### Finding the biaxial strain in the (001) plane that gives NaF (rock salt) the wanted in-plane stress

This search looks for the biaxial strain in the (001) plane that gives NaF (rock salt) an in-plane stress of 0.91 GPa, within 0.20 GPa. All runs use PBEsol in VASP. The available settings are -1.6, -0.8, +0.8 and +1.6 %, and no others can be run.

Our first run is at -1.6 %, with a result of -2.11 GPa. Given that more stretching needs more tensile stress, and with the last value too low, the search moves on to -0.8 %. That run gives -1.00 GPa. The last two runs, joined by a straight line, point to about +0.58 %. So we take +0.8 %, the closest available setting, which gives 0.89 GPa. This falls inside the tolerance, so the search is finished.